**Finding a crystal with a target volume per atom among crystals of space group C222**

Among 14 crystals of space group C222, we look for one whose volume per atom comes to 30.563 Å³, with a tolerance of 0.400 Å³. We compute the volume per atom candidate by candidate, using PET-MAD-S 1.6 in UPET 0.3.1.

Each candidate comes with a known mean atomic mass, listed in the table below.

<table>
<tr><th>candidate</th><th>mean atomic mass (u)</th></tr>
<tr><td>HfTi2TaSi4Ge4</td><td>71.5</td></tr>
<tr><td>Ti2WGe6</td><td>79.5</td></tr>
<tr><td>AlGa4InAs6</td><td>72.5</td></tr>
<tr><td>ZrTiSi3Ge</td><td>49.3</td></tr>
<tr><td>Ba2YTaF12</td><td>48.3</td></tr>
<tr><td>Ti2VWSi8</td><td>46.3</td></tr>
<tr><td>Ca2YTaF12</td><td>36.1</td></tr>
<tr><td>Ca2AuPd3Si4</td><td>70.9</td></tr>
<tr><td>HfSi2O6</td><td>36.7</td></tr>
<tr><td>Ti2SiGe</td><td>49.1</td></tr>
<tr><td>In8CuAu</td><td>117.9</td></tr>
<tr><td>Sc4GeSnTe8</td><td>99.4</td></tr>
<tr><td>Zr2HfTiS8</td><td>55.4</td></tr>
<tr><td>Sr2YTaF12</td><td>42.1</td></tr>
</table>

Earlier results show a trend for crystals of space group C222. When their mean atomic mass is higher, their volume per atom is mostly larger as well, so I let this guide the choice.

For the first candidate, ZrTiSi3Ge, we obtain 15.778 Å³.

With the result below the target, we turn to a higher mean atomic mass. The candidate Sc4GeSnTe8 has a mean atomic mass of 99.4 u and gives 30.386 Å³.

This matches 30.563 Å³ within the tolerance, so the search ends here after two runs.